Search among crystals of space group Pm for a crystal with the wanted density

We search 13 crystals of space group Pm for a density of 6.5 g/cm³, within 0.1 g/cm³, running PBEsol in the unnamed code on a single candidate at each step.

We already know the mean atomic mass of each candidate. The values follow.

```
candidate       mean atomic mass (u)
Si4Ge3Pb4C5                     76.2
Ni3PdIr4Si5Ge3                  88.1
Si4Ge3SnPb3C5                   70.7
AlGa7As8                        69.7
TiSi2Ge3N8                      31.0
AlGa5As3P2N                     56.4
GaB3Sb2AsP                      56.4
LaLuY2O6                        58.8
Al5B3N8                         17.5
AlGa2InSb2As2                   84.3
Mg2ZnCdO4                       36.3
HfVN2F2                         49.2
Cd3CoO4                         57.5
```

The search draws on earlier results for crystals of space group Pm, which show that a higher mean atomic mass mostly comes with a higher density.

A calculation on Si4Ge3Pb4C5 opens the search and returns 7.0 g/cm³. Since the value is too high, the next choice is Si4Ge3SnPb3C5, with a lower mean atomic mass of 70.7 u. The calculation returns 6.6 g/cm³. This meets the target of 6.5 g/cm³, and the search stops after two runs.